Finding a crystal with a target maximum zone-centre phonon frequency without LO shift among crystals that contain platinum

Which of 13 crystals that contain platinum has a maximum zone-centre phonon frequency without LO shift of 190 cm⁻¹, within 8 cm⁻¹? We calculate the maximum zone-centre phonon frequency without LO shift for one candidate at a time, with MACE-MPA-0 in MACE 0.3.16. Each candidate's mean atomic mass is already available:

| candidate | structure | mean atomic mass (u) |
|---|---|---|
| Ni2Pt2SiGe | P-6m2 | 101.4 |
| Fe2Co3Pt3 | R3m | 109.2 |
| Co2Ni9Pt | P4/mmm | 70.1 |
| AlInPt6 | P4/mmm | 164.0 |
| AlCuPt6 | P4/mmm | 157.6 |
| AlPt | CsCl type | 111.0 |
| CrNiPdPt | P2/m | 103.0 |
| Pt2Ir2Si3Ge | Pm | 116.4 |
| MnNi5Pt2 | Cmmm | 92.3 |
| NiPtIr6 | P-6m2 | 175.9 |
| Fe2Ni3Pt | P4/mmm | 80.5 |
| LiPt3 | Cu3Au type | 148.0 |
| PtIrO4 | P-42_1m | 75.2 |

In earlier results for crystals that contain platinum, the maximum zone-centre phonon frequency without LO shift mostly falls as the mean atomic mass rises, so a higher mean atomic mass points to a lower maximum zone-centre phonon frequency without LO shift. This guides our choice.

Starting with PtIrO4, we get a maximum zone-centre phonon frequency without LO shift of 631 cm⁻¹. To come down, we choose NiPtIr6, whose mean atomic mass is higher, at 175.9 u. Its result is 186 cm⁻¹. This is the crystal we were looking for.